### A search among films that contain rhodium for a given work function

This page tracks a search through 11 films that contain rhodium for a work function of 4.0 eV within 0.1 eV, with each candidate calculated separately in GPAW 26.7.0 at the PBE level. The table below collects the mean nearest-neighbour distance for every candidate, taken from earlier calculations.

```
candidate,crystal structure,film,mean nearest-neighbour distance (Å)
Co2RhRu(110),P4/mmm,7.4 Å,2.501
RhPb2(101),I4/mcm,8.9 Å,2.808
NiRh2(001),–,"12 Å, Ni at the surface",2.590
Al4CuRh(100),I422,12.1 Å,2.520
MgRh2Bi(10-10),–,"7 Å, Mg at the surface",2.676
ZnRh2Bi(10-10),–,"7 Å, Zn at the surface",2.610
Rh2Ir(11-20),CdI2 type,6.8 Å,2.612
RhGe(001),Pnma,13.0 Å,2.473
AuRhPb4(100),I422,10.7 Å,2.864
RhRu(001),C2/m,13.8 Å,2.637
Rh2SnBi(10-10),–,"7 Å, Sn at the surface",2.687
```

Earlier results for films that contain rhodium show that those with a larger mean nearest-neighbour distance mostly have a smaller work function, and this guides which candidate to try next. The search begins with RhRu(001), at 4.6 eV. That is too high, so a crystal with a larger mean nearest-neighbour distance is next: AuRhPb4(100), whose mean nearest-neighbour distance is 2.864 Å. It gives 3.8 eV. A straight line through the last two results puts the target at a mean nearest-neighbour distance of about 2.807 Å. Of the remaining candidates, RhPb2(101) comes nearest with 2.808 Å, and it gives 4.0 eV. That does it: RhPb2(101) comes out at 4.0 eV, within the tolerance of the target, after three runs altogether.